### Progress on matching a set shear modulus among crystals that contain aluminium

We have been working through 13 crystals that contain aluminium to find one with a shear modulus of 45.5 GPa, within 2.0 GPa, by calculating the shear modulus of each candidate in turn with r2SCAN+D4 in the unnamed plane-wave code. The volume per atom of each candidate is known from earlier calculations and is listed in the table below.

```
candidate     structure  volume per atom (Å³)
AlGaS3              R3c                  17.5
GaAlSb2             R3m                  28.8
Al2TeSe           P-6m2                  28.3
Al3BAs4           P-43m                  20.2
Al3BP4            P-43m                  18.0
GaAlP2           Pmn2_1                  20.2
AlIn3BiAs3         Amm2                  29.0
Al3BN4            P-43m                   9.2
GaAlSb2          Pmn2_1                  28.8
AlAs        zinc blende                  22.7
Al4AsP3            Amm2                  20.9
GaAlAs2             R3m                  22.6
AlGaTeSe           P3m1                  27.9
```

For crystals that contain aluminium, previous results indicate that the shear modulus tends to be lower where the volume per atom is larger, and the choice of the next candidate followed this trend.

A first calculation, for AlGaS3, yielded a shear modulus of 47.9 GPa. Since the value lay above the target, the next candidate was Al3BP4, which has a larger volume per atom of 18.0 Å³, and its calculation returned 65.1 GPa. Contrary to the trend we had relied on, Al3BP4 moved the result away from the target, which tells us that more than the volume per atom is at work. We went on with the search. Since the value lay above the target, the next candidate was Al3BAs4, which has a larger volume per atom of 20.2 Å³, and its calculation returned 55.3 GPa. The last two results, joined by a straight line, suggest a volume per atom of about 22.4 Å³. The nearest remaining candidate is GaAlAs2 (22.6 Å³), for which we found 46.5 GPa. This is the crystal that was sought, so the search ended here after four runs.